Among 14 crystals that contain aluminium, the target is a formation energy of -0.8612 eV/atom to within 0.0700 eV/atom. Calculations use r2SCAN in the unnamed code and treat one candidate at a time. For each candidate, the mean nearest-neighbour distance is known from earlier calculations:

```
candidate	structure	mean nearest-neighbour distance (Å)
AlGa2AsN2	C222_1	2.0343
Al2W2SO7	Imm2	1.8637
AlGa5N6	R3	1.9213
AlGaCuSe4	I-4	2.3988
SrAlGaGe2O8	P3	1.8002
MgAlGaSe4	I-4	2.4293
ZrTaAlC	P6_3mc	2.3825
AlCu2Pt	Heusler	2.5708
Al2In2SbP3	Amm2	2.4710
Mo2AlC	P-6m2	2.3185
Al3Ru2	P-3m1	2.4954
ScAlBi2O6	P4/mmm	2.0621
MgAl2As2	R-3m	2.5618
AlCdNO	Pmc2_1	1.9207
```

Within crystals that contain aluminium, earlier results link a larger mean nearest-neighbour distance to a higher formation energy in most cases. Candidates are chosen with this in mind. The search begins with Mo2AlC, which gives -0.1120 eV/atom. To bring the value down, AlGa2AsN2 is chosen for its smaller mean nearest-neighbour distance of 2.0343 Å. It yields -0.5076 eV/atom. Above target, so the search moves to AlCdNO, with a smaller mean nearest-neighbour distance (1.9207 Å), and obtains -1.4811 eV/atom. Too low. Next is AlGa5N6, whose mean nearest-neighbour distance is larger at 1.9213 Å. Result: -0.8152 eV/atom. This crystal meets the target of -0.8612 eV/atom, and the search stops here.